### Control of extinction coefficient at 193 nm in W3MoO12 (I4mm) by strain along [100] under uniaxial stress

Using VASP at the r2SCAN (shifted to the G0W0@r2SCAN gap) level, we search for the strain along [100] under uniaxial stress at which W3MoO12 (I4mm) attains an extinction coefficient at 193 nm of 1.427, to within 0.010. No settings other than -2.4, -1.2, 0, +1.2 and +2.4 % were included in the calculations.

The search begins at +2.4 %, where the value is 1.143.

With the extreme setting yielding an insufficient value in the first run, the remaining candidates all lie on a single side. The subsequent calculation at +1.2 % returns 1.170.

The last step went the right way but stopped short of the target, so 0 % is tried next, returning 1.211.

Moving further in the same direction, to −1.2 %, is required, as the last step did not go far enough. The result is 1.357.

The direction of the last step was correct but its size too small. Continuing to −2.4 % gives 1.430.

Agreement with 1.427 is thus achieved within the tolerance, concluding the search after five runs.

Interpolation indicates that exactly 1.427 corresponds to roughly −2.35 %.